### The minimum direct gap of ZnS (wurtzite) as a function of the biaxial strain in the (10-10) plane

The question is at which biaxial strain in the (10-10) plane the minimum direct gap of ZnS (wurtzite) reaches 2.09 eV, within 0.01 eV. Calculations with PBEsol+D3 in GPAW 26.7.0 provide the answer. Calculations are available only at -0.75, 0, +0.75 and +1.5 %, so the search is confined to these settings.

The first calculation, at -0.75 %, gives 2.30 eV. With the first run placed at one end of the range of settings and its result too high, the remaining candidates all lay on one side, and the following run, at 0 %, gave 2.27 eV.

Continuing in the same direction, the calculation at +0.75 % gives 2.18 eV. A linear estimate based on the two most recent runs places the target near +1.50 %, so the next calculation is made at +1.5 %, the closest available setting. It yields 2.09 eV. This lies within the tolerance, and the search ended there.